# Finding the pressure that gives WMoTe4 (P-6m2) its wanted band gap

Calculations with rev-vdW-DF2 in VASP tell us at which pressure the band gap of WMoTe4 (P-6m2) equals 0.60 eV within 0.01 eV. The available runs use 0, 1, 2, 3 and 4 GPa, and nothing lies in between.

A first run at 0 GPa returns 0.74 eV. The search starts at the end of the available range, but the value there is too high. As a result, every remaining candidate lies on one side, and 2 GPa comes next. It yields 0.62 eV. The last step goes the right way but not far enough, so we move on to 4 GPa. It gives 0.54 eV. Between 2 GPa and 4 GPa the value crosses the target, so we calculate at 3 GPa next and find 0.57 eV. The target of 0.60 eV lies between the results for 2 GPa and 3 GPa, two neighbouring settings, but neither result falls within the tolerance. The closest is 2 GPa, with 0.62 eV. A straight line between the two results reaches the target at about 2.4 GPa.